## Control of mean nearest-neighbour distance in HfMoN2 (P-6m2) by pressure

The aim is to find the pressure that brings the mean nearest-neighbour distance of HfMoN2 (P-6m2) to 2.172 Å with a tolerance of 0.001 Å. Calculations are carried out at the r2SCAN level in VASP. The search is restricted to the discrete settings 0, 5, 10 and 15 GPa.

Starting at 0 GPa, we obtain 2.202 Å. The present value is too high. Because pressure usually brings the atoms closer together, the appropriate next setting is 5 GPa, and this yields 2.191 Å. A straight line through the last two runs reaches the target at approximately 13.6 GPa. The nearest available setting, 15 GPa, gives 2.172 Å. At 15 GPa, the value of 2.172 Å lies within tolerance, concluding the search after three runs.